The question is at which strain along [100] under uniaxial stress the volume per atom of AlGaIn2N4 (Cm) reaches 13.06 Å³, within 0.01 Å³. Calculations with PBEsol in Quantum ESPRESSO answer it. Only the settings -0.75, 0, +0.75 and +1.5 % are available for runs.

The first setting is +1.5 %. It yields 13.20 Å³. The current value is too high. It is known that stretching a crystal usually gives it more volume. The next setting is chosen on that basis. The run uses 0 %. It gives 13.10 Å³. A straight line through the last two runs reaches the target at about -0.60 %. The nearest available setting is -0.75 %. It gives 13.06 Å³. The condition is fulfilled. No further runs are needed.